# A target shear modulus among crystals that contain tin

We're looking through 9 crystals that contain tin for a shear modulus of 17.09 GPa, with a tolerance of 2.00 GPa. The shear modulus of each candidate is calculated with SevenNet-0 in SevenNet as we go.

The table below lists the mean nearest-neighbour distance of each candidate, known from earlier calculations.

| candidate | mean nearest-neighbour distance (Å) |
|---|---|
| Zr2SnPbO6 (P4/mmm) | 2.274 |
| Cu3Ag3Au2Sn4 (P2/m) | 2.761 |
| Si5Sn2C (P-42m) | 2.157 |
| V6SnSb (Pm-3) | 2.489 |
| FePdSnPb3 (C2) | 2.900 |
| SnC2O6 (C2) | 1.448 |
| MgSn3 (Cmmm) | 3.297 |
| NiCuSn2 (Pnnm) | 2.602 |
| SiGe2SnO8 (Cmmm) | 1.878 |

Earlier results for crystals that contain tin show that those with a larger mean nearest-neighbour distance mostly have a lower shear modulus, so we use that to choose.

The search opens with V6SnSb, with a shear modulus of 46.48 GPa. The result exceeds the target, and the search turns to a larger mean nearest-neighbour distance. The choice is Cu3Ag3Au2Sn4, at 2.761 Å, which yields 8.38 GPa. From a straight line through the last two results, we'd want a mean nearest-neighbour distance around 2.699 Å. That points to NiCuSn2 (2.602 Å), with a result of 18.22 GPa. So the search is over, since this crystal is the one being looked for.